At which strain along [001] under uniaxial stress does the volume per atom of BaBiO3 (C2/m) reach 17.36 Å³, within 0.01 Å³? Calculations with MACE-MPA-0 in MACE 0.3.16 are used to find out. The available settings are limited to 0, +1.5, +3 and +4.5 %.

Run one is at 0 % and comes out at 17.19 Å³. The value so far is too low. Since stretching a crystal usually gives it more volume, the next run uses +1.5 %, which gives 17.27 Å³. The last two runs, joined by a straight line, suggest about +3.2 %. At +3 %, the nearest setting on offer, the result is 17.36 Å³. This is close enough to 17.36 Å³, and the search ends.